We searched among 12 crystals that contain tantalum for one with an effective electron mass of 0.804 mₑ, within 0.060 mₑ, calculating the effective electron mass with PBEsol in VASP for one candidate at a time.

For each candidate, the band gap obtained in earlier calculations is given in the table below.

```json
[
  {"candidate": "TaNbAl2O8 (Cmmm)", "band gap (eV)": 1.570},
  {"candidate": "Ba2ScTaO6 (Fm-3m)", "band gap (eV)": 3.018},
  {"candidate": "YTaO4 (I4_1/a)", "band gap (eV)": 4.303},
  {"candidate": "TaGe2BiO6 (Amm2)", "band gap (eV)": 2.102},
  {"candidate": "NaTa3O8 (Pmmn)", "band gap (eV)": 3.118},
  {"candidate": "TaNO (P2_1/c)", "band gap (eV)": 1.835},
  {"candidate": "LaTaPb2O6 (Fm-3m)", "band gap (eV)": 1.559},
  {"candidate": "RbLiTa2O6 (Pmm2)", "band gap (eV)": 2.095},
  {"candidate": "K2TaNbO6 (Pm)", "band gap (eV)": 1.899},
  {"candidate": "Ta2O5 (C2/c)", "band gap (eV)": 3.093},
  {"candidate": "Li2TaAsO6 (R3)", "band gap (eV)": 2.837},
  {"candidate": "LaTaSn2O6 (Pmm2)", "band gap (eV)": 0.975}
]
```

The choice of candidates was guided by earlier results for crystals that contain tantalum, in which a larger band gap mostly goes together with a larger effective electron mass. The search started with Ta2O5, whose effective electron mass comes out as 1.803 mₑ. As the value lies above the target, the search continued with TaNbAl2O8, which has a smaller band gap of 1.570 eV and gives 0.850 mₑ. Its value matches the target of 0.804 mₑ within the tolerance, so this is the crystal that was sought.